The share of S replaced by Te at which the lattice parameter b of WMoSeS3 (single layer) reaches 5.71 Å, within 0.03 Å, was determined by calculations with Stillinger-Weber in LAMMPS. The settings at which runs are possible are limited to 0, 33.3, 66.7 and 100 %.

A first run was made at 66.7 % and gave 5.86 Å. Too high a value was obtained, and one run does not show which way to go. A second run at 100 % gave 6.07 Å. A straight line through the last two results gives about 43 % for the target. The nearest available setting is 33.3 %, which gave 5.70 Å. The tolerance is met by this value, so the search was concluded.